Runs with GFN1-xTB in tblite are to find the biaxial strain in the (001) plane at which the density of Si3Ge3Sn2 (Pm) is 4.320 g/cm³, within 0.010 g/cm³. Settings other than -1.2, 0, +1.2 and +2.4 % cannot be run.

Run 1, at -1.2 %, gives 4.518 g/cm³. Value too high. Because stretching a crystal usually lowers its density, the search moves to 0 %. Result: 4.449 g/cm³. A straight line through the last two runs reaches the target near +2.2 %. The nearest available setting is +2.4 %, which gives 4.323 g/cm³. The target of 4.320 g/cm³ is met within tolerance, so the search stops here.